The question is which of 14 crystals of three elements reaches a density of 9.01 g/cm³, within 0.30 g/cm³. Candidates are calculated one after another using PBEsol in VASP 6.6.1.

Each candidate is listed with its mean atomic mass, which is already known.

| candidate | structure | mean atomic mass (u) |
|---|---|---|
| Cu6RhIr | P-6m2 | 84.55 |
| BaZnSi | P6_3/mmc | 76.93 |
| ScAl3O6 | R32 | 22.19 |
| NaLiCl2 | P4/mmm | 25.21 |
| Mg3TeSe2 | I-4m2 | 59.74 |
| NbMoN2 | P321 | 54.22 |
| Na3S2O | P3 | 24.85 |
| TiSiN | Pmn2_1 | 29.99 |
| Li6MgBr8 | Fm-3m | 47.01 |
| TbVO4 | I4_1/amd | 45.64 |
| Er2H2C | I-4m2 | 69.71 |
| Lu2SO2 | P-3m1 | 82.80 |
| Ga2BiN3 | Cm | 65.07 |
| MnHg2S3 | I-4m2 | 92.05 |

For crystals of three elements, earlier calculations found a higher density mostly where the mean atomic mass is higher. The next candidate is picked on that basis. A first calculation for ScAl3O6 gives 3.94 g/cm³. To raise the result, the next crystal has a higher mean atomic mass: Ga2BiN3, at 65.07 u. Its calculation gives 7.93 g/cm³. The last two results give a linear estimate of about 76.68 u for the mean atomic mass. Among the remaining crystals BaZnSi is closest, at 76.93 u. It gives 4.93 g/cm³. Contrary to the rule of thumb, BaZnSi moved away from the target, so the mean atomic mass is not all that matters. The search continues. Since the value is too low, Cu6RhIr is tried next for its higher mean atomic mass of 84.55 u. It gives 11.62 g/cm³. Linear estimate from the last two results: a mean atomic mass of about 81.58 u. Next is Lu2SO2 (82.80 u), the closest left, with 9.09 g/cm³. The search ends here, with this crystal as the answer.